# Mg4TeSe3 (Pm-3m): volume per atom controlled by biaxial strain in the (111) plane

We look for the biaxial strain in the (111) plane that brings the volume per atom of Mg4TeSe3 (Pm-3m) to 21.69 Å³, within 0.06 Å³, using HISS calculations in the unnamed code. Runs are possible only at the following settings: -2, -1, 0, +1 and +2 %.

Starting at 0 %, the result is 21.87 Å³. So far the value is too high, and stretching a crystal usually gives it more volume. Hence the next run uses -2 %. Result: 21.24 Å³. Drawing a straight line through the last two results puts the target near -0.6 %. The run at -1 %, the nearest setting, gives 21.55 Å³. The search ends without a match. Between -1 % and 0 % the result passes through 21.69 Å³, but neither run falls within the tolerance. -1 % comes closest with 21.55 Å³, and a straight line between the two results suggests about -0.6 %.